Looking among 9 crystals that contain fluorine for an effective hole mass of 4.805 mₑ within 0.090 mₑ. Effective hole mass is calculated for one candidate at a time, with PBE in VASP 6.6.1.

The table gives the minimum direct gap of each candidate, taken from earlier calculations.

```
candidate	minimum direct gap (eV)
PbClF (P6_3/mmc)	3.621
CaF2 (fluorite)	7.361
RbTlF4 (P4/mbm)	2.755
HfPbO2F2 (R3m)	3.622
CaF2 (rutile)	6.733
NaSnBr2F (P4/mmm)	0.637
Na3Ag2F5 (Immm)	1.388
Pb2BrClF2 (P4mm)	3.025
KScHg2F8 (Cm)	2.491
```

Earlier results for crystals that contain fluorine show that those with a larger minimum direct gap mostly have a larger effective hole mass. This guides the choice.

1. Beginning with Na3Ag2F5, the result is 1.944 mₑ.
2. That is too low, so the next candidate has a larger minimum direct gap: CaF2 (rutile), with 6.733 eV. It gives 4.790 mₑ.

This crystal meets the target of 4.805 mₑ within tolerance. Search ends.